# Finding a crystal with a given Young's modulus among crystals of space group I-4m2 that contain phosphorus

Let us find, among 12 crystals of space group I-4m2 that contain phosphorus, one whose Young's modulus is 92.3 GPa within 10.0 GPa. We calculate the candidates one by one with PBEsol in Quantum ESPRESSO 7.5.

Earlier calculations give the formation energy for each candidate, as listed here.

| candidate | formation energy (eV/atom) |
|---|---|
| GaIn2P3 | -0.252 |
| B3PN2 | -0.623 |
| Al3PN2 | -0.952 |
| InB2PN2 | -0.080 |
| AlB2PN2 | -0.678 |
| In2BP3 | 0.052 |
| GaB2PN2 | -0.399 |
| In3As2P | -0.195 |
| Y2AsPO8 | -2.773 |
| AlGa2AsP2 | -0.425 |
| Al2InAs2P | -0.375 |
| Al2GaP2N | -0.603 |

For crystals of space group I-4m2 that contain phosphorus, earlier results show the formation energy and the Young's modulus mostly moving in opposite directions, so a higher formation energy suggests a lower Young's modulus. That guides our choice.

1. We start with AlGa2AsP2, which gives 118.0 GPa.
2. Too high a result points to a higher formation energy, and GaIn2P3, at -0.252 eV/atom, is calculated next, yielding 94.9 GPa.

So this crystal is the one we were looking for.